Calculations with PBEsol in GPAW 26.7.0 were run to find the biaxial strain in the (001) plane that brought the mean nearest-neighbour distance of SiGe2 (I-4m2) to 2.407 Å within 0.001 Å. Runs were restricted to -1, 0, +1 and +2 %.

The first run, at +1 %, gave 2.427 Å. It was known that stretching a crystal usually moves its atoms apart. As the current value was too high, the search moved to 0 %, which gave 2.418 Å. A straight-line estimate through the last two results gave roughly -1.2 %. Rounded to the nearest available setting, -1 %, this yielded 2.407 Å. This satisfied the target value, 2.407 Å, within the tolerance. The search was stopped after three runs.